This section seeks, among 10 crystals that contain nickel, one whose density of states near the Fermi level is 0.68 states/eV per atom within 0.04 states/eV per atom. Each candidate is calculated in turn with PBEsol in VASP. The table below lists the volume per atom of each candidate, taken from earlier calculations.

```
candidate   structure  volume per atom (Å³)
Co4NiCu5           Cm                 10.87
Ni5Pd2Pt         Cmmm                 12.15
BaNi3O4          Cmmm                 14.28
NiAg2Sn          Pmm2                 16.17
Ni4Ir5         I4/mmm                 12.68
Y2NiIr        Heusler                 19.02
AlCoNi           I4mm                 11.14
Fe2NiPt        I4/mmm                 12.12
Co3NiCu3Hg      P-6m2                 11.98
Mn3Ni2Pt         Cmmm                 12.80
```

The choice of the next candidate draws on earlier results for crystals that contain nickel: there, a larger volume per atom mostly accompanies a lower density of states near the Fermi level.

A first calculation for AlCoNi yields 1.35 states/eV per atom. Next comes BaNi3O4, chosen for its larger volume per atom of 14.28 Å³ because the last result was too high, and it yields 0.67 states/eV per atom. Here the tolerance is met, and this crystal is the one that was looked for.